Here is the question. At which thickness of a film with (0001) faces does the band gap of BeF2 (P3_121) reach 7.954 eV, within 0.010 eV? We answer it with r2SCAN calculations in VASP. The catch is that runs exist for 5.3, 7, 8.8 and 10.6 Å and for nothing in between.

First try: 5.3 Å. That gives 8.227 eV. With the extreme setting yielding an excessive value in the first run, the remaining candidates all lie on a single side. The subsequent calculation at 7 Å returns 8.048 eV.

We moved toward the target but stopped short. The next run is at 10.6 Å, further on. That gives 7.958 eV. That is close enough to the target. The search took three runs.